At what shear strain between [001] and [110] does the minimum direct gap of BaZrO3 (cubic perovskite) reach 3.31 eV, to within 0.01 eV? We answer this with calculations using PBE in GPAW. Only the settings 0, +0.75, +1.5 and +2.25 % are open to calculation, and no values in between can be tried.

Starting at +0.75 %, we find 3.35 eV. We are above the target, and one run cannot show the way. A second run, at +2.25 %, gives 3.27 eV. Drawing a straight line through the last two results, we expect the target at roughly +1.50 %. We run at +1.5 %, the closest available setting, and obtain 3.31 eV. The search is finished, since this value is close enough to 3.31 eV. It took three runs.